Calculations with HSE06 in the unnamed code are used to locate the biaxial strain in the (100) plane at which Nb2O5 (C2/m) has a minimum direct gap of 4.420 eV, within 0.009 eV. Calculations are available only at -1.5, -0.75, 0, +0.75 and +1.5 %.

The initial run is made at 0 % and gives 4.542 eV. This is too high, and a single run does not show which direction lowers it, so a second run is made at −1.5 %. It gives 4.422 eV. This satisfies the tolerance around the target 4.420 eV, and the search concludes after two runs.